### Finding the strain along [11-20] under uniaxial stress that gives C (P6_3/mmc) the mean nearest-neighbour distance we want

Here is how I looked for the strain along [11-20] under uniaxial stress that brings the mean nearest-neighbour distance of C (P6_3/mmc) to 1.4144 Å, within 0.0020 Å. All runs used GFN1-xTB in tblite. For the setting itself, the options are limited to -4.5, -3, -1.5 and 0 %.

The run at 0 % came first, with 1.4190 Å. With the current value too high, and given that stretching a crystal usually moves its atoms apart, the sensible next step was −3 %. It produced 1.3971 Å. The target lies between the results at −3 % and 0 %, so I tried −1.5 %, which lies between them. It gave 1.4077 Å. Neither of the adjacent settings −1.5 % and 0 % gets within the tolerance, although 1.4144 Å lies between what they give. The best of them is 0 %, with 1.4190 Å. By linear interpolation the target would be reached at about −0.6 %, which is not one of the available settings.

In case it helps, the table below has each of these runs, in the order they were made.

<table>
<tr><th>strain (%)</th><th>mean nearest-neighbour distance (Å)</th></tr>
<tr><td>0</td><td>1.4190</td></tr>
<tr><td>−3</td><td>1.3971</td></tr>
<tr><td>−1.5</td><td>1.4077</td></tr>
</table>